Here we search for the isotropic strain that gives In2S3 (corundum) a volume per atom of 25.68 Å³, within 0.20 Å³, using PBEsol in the unnamed code. Keep in mind that runs can be done at 0, +0.42, +0.62 and +5.27 % and nowhere in between.

Start with 0 %: the result is 21.96 Å³.

The value is too low. Since a stretched lattice has more volume per atom, the next setting to try is +0.62 %, which gives 22.38 Å³.

A linear estimate from the last two runs points to about +5.49 %, so we run at +5.27 %, the closest setting, and get 25.62 Å³.

The result is within the tolerance, so no more runs are needed. The search took three runs.

All runs described so far are collected in the following table in the order of calculation.

| strain (%) | volume per atom (Å³) |
|---|---|
| 0 | 21.96 |
| 0.62 | 22.38 |
| 5.27 | 25.62 |